For SrZrO3 (Cmcm), we look for the biaxial strain in the (001) plane at which the band gap comes to 3.40 eV, allowing 0.01 eV either way. We use PBEsol in VASP for each calculation. One practical point before we go on: calculations can be done only at -2.25, -1.5, -0.75 and 0 %.

The calculation at 0 % comes first and gives 3.53 eV. Here is what we know so far: the first run used the end of the range, and its value is too high. The remaining settings all lie on one side of it. Trying −1.5 % next, we get 3.45 eV.

A linear estimate based on the last two runs points to about −2.44 %. At −2.25 %, the nearest available setting, the result is 3.40 eV. We have hit the target of 3.40 eV closely enough, so no more runs are needed. In total the search took three runs.